The task: find the biaxial strain in the (100) plane that gives Gd2MgGe2 (P4/mbm) a mean nearest-neighbour distance of 2.7612 Å, within 0.0004 Å. We use PBEsol in VASP. Only the settings -0.5, 0, +0.5 and +1 % are available for a run, and the search stays within them.

We start at +1 % and obtain 2.7648 Å.

At this point the value is too high. The next run uses 0 %, because stretching a crystal usually moves its atoms apart, and it gives 2.7602 Å.

Since the results at 0 % and +1 % bracket the target, we try +0.5 %, which lies between them, and obtain 2.7624 Å.

The search ends without a setting that fits. The results for the neighbours 0 % and +0.5 % enclose the target of 2.7612 Å, but each misses it by more than the tolerance. The best available choice is 0 %, which gives 2.7602 Å, while a straight line between the two points reaches 2.7612 Å at about +0.23 %.